TiO2 (Pnma): matching a target ionisation energy by varying the thickness of a film with (001) faces

The question was at which thickness of a film with (001) faces the ionisation energy of TiO2 (Pnma) reached 6.580 eV, within 0.010 eV. We answered it with LDA calculations in CP2K 2026.2. The geometries came from an earlier relaxation with PBE. We could run the calculations at 4.5, 9.1, 13.6 and 18.1 Å and at no other settings.

First we tried 13.6 Å. That gave 6.809 eV. That was too high. One run did not show which way to go, so we tried 4.5 Å. It gave 6.582 eV. The target was 6.580 eV, and this result fell within the tolerance. The search ended.